### Selecting from crystals that contain tungsten by Young's modulus

This section describes a search among 9 crystals that contain tungsten for a Young's modulus of 436.2 GPa, within a tolerance of 10.0 GPa. Each candidate was calculated in turn with PET-OMat-S as implemented in UPET 0.3.1. For each candidate, the formation energy is already known from earlier calculations, as listed below.

| candidate | structure | formation energy (eV/atom) |
|---|---|---|
| Zn6WTeN8 | Pm | -0.050 |
| AlWN2 | Cm | -0.571 |
| TaNbW2 | Cmm2 | -0.035 |
| Cr2WMoN4 | Cm | -0.462 |
| NbW2Si6 | C2/m | -0.373 |
| Ti2Ru3W | P4/mmm | -0.420 |
| Al10CuW | R-3 | -0.040 |
| HfVWC2 | R3m | -0.451 |
| Nb2WCN2 | Amm2 | -0.739 |

Among crystals that contain tungsten, a higher formation energy mostly goes with a lower Young's modulus, according to earlier results. This guides which candidate to try next. The search begins with Ti2Ru3W. Its Young's modulus is 279.4 GPa. Too low a value calls for a lower formation energy. The next candidate is Nb2WCN2, at -0.739 eV/atom, and it gives 543.9 GPa. From the last two results, a straight line suggests a formation energy of about -0.609 eV/atom. The nearest candidate still available is AlWN2, with -0.571 eV/atom, and its result is 380.9 GPa. The search did not yield a suitable crystal for the target of 436.2 GPa. Based on the values obtained and the rule used to choose candidates, such a crystal should have a formation energy between -0.739 eV/atom and -0.571 eV/atom. There is no untried candidate in this range. The nearest value was that of AlWN2, 380.9 GPa.